# Identifying a crystal with the required density from among crystals of space group I4/mmm

We require a crystal, from 15 crystals of space group I4/mmm, whose density is 5.04 g/cm³ (tolerance 0.20 g/cm³). Each candidate is calculated in turn with VASP 6.6.1 at the r2SCAN+rVV10 level. The following table gives the known mean atomic mass for every candidate.

\begin{tabular}{lr}
\hline
candidate & mean atomic mass (u) \\
\hline
CrSi2 & 36.06 \\
Co2Pd & 74.76 \\
Cs2PdI6 & 125.96 \\
CaC2 & 21.37 \\
MoAs2 & 81.93 \\
Ni & 58.69 \\
Zr2CS2 & 51.72 \\
Al2Cu & 39.17 \\
ZrAl3 & 43.04 \\
Sc2SeO2 & 40.18 \\
Br & 79.90 \\
Cr2Al & 43.66 \\
LaC2 & 54.31 \\
Cu2Ag & 78.32 \\
Mo & 95.95 \\
\hline
\end{tabular}

Past results for crystals of space group I4/mmm suggest that a higher mean atomic mass mostly means a higher density, and this is used to guide the search.

First candidate: MoAs2, giving a density of 8.51 g/cm³. Since the value is too high, the search moves to a lower mean atomic mass and takes Cr2Al (43.66 u), which yields 5.93 g/cm³. The straight line through the two latest results meets the target at a mean atomic mass of about 30.46 u. Among the remaining crystals CrSi2, with 36.06 u, is closest, and its result is 5.17 g/cm³. This crystal meets the requirement, and no further candidates need checking.